### Choosing the pressure that gives Na3Y3Se5S (Cm) a target electronic permittivity

The electronic permittivity of Na3Y3Se5S (Cm) is to be brought to 6.065, within 0.020, by choosing the pressure. Calculations use PBEsol in the unnamed plane-wave code. Only the settings 0, 1, 2 and 4 GPa are available for calculation.

The search starts at 4 GPa, which gives 6.431. A value that is too high at the end of the range leaves only one direction open. This was the case for the first run. The next run used 2 GPa. The calculation gave 6.258. A straight line through the last two runs reaches the target at about -0.2 GPa. The nearest available setting is 0 GPa, which gives 6.075. This is within the tolerance. The search is complete.